Among 8 crystals of four elements, one is sought whose Young's modulus equals 94.7 GPa within 2.0 GPa. The candidates are calculated one after the other with PBEsol in VASP. The table below lists the volume per atom of each candidate, as obtained in earlier calculations.

| candidate | volume per atom (Å³) |
|---|---|
| Al2GaSb2P (Imm2) | 25.872 |
| AlGa4AsP4 (Imm2) | 20.642 |
| BaMgC2O6 (R-3m) | 12.004 |
| CdHgTeS (P4/mmm) | 23.872 |
| LuYMgAl (F-43m) | 23.345 |
| Cs2Mg2SbP (P4mm) | 31.662 |
| AlInSbP (R3m) | 27.210 |
| NaBiTeSe (R3m) | 29.150 |

The choice is guided by earlier results for crystals of four elements: where the volume per atom is larger, the Young's modulus mostly takes a smaller value.

The first crystal calculated is NaBiTeSe, with a result of 47.4 GPa. As the value falls short of the target, the next candidate should have a smaller volume per atom. This is AlGa4AsP4, at 20.642 Å³, which gives 123.9 GPa. A straight line through the last two results puts the target at a volume per atom of about 23.889 Å³. Of the crystals left, CdHgTeS comes nearest, with 23.872 Å³. It gives 66.6 GPa. The last two results, joined by a straight line, point to a volume per atom of about 22.288 Å³. The nearest candidate left is LuYMgAl (23.345 Å³), which gives 94.1 GPa. The search is thus complete: this crystal meets the requirement within the tolerance.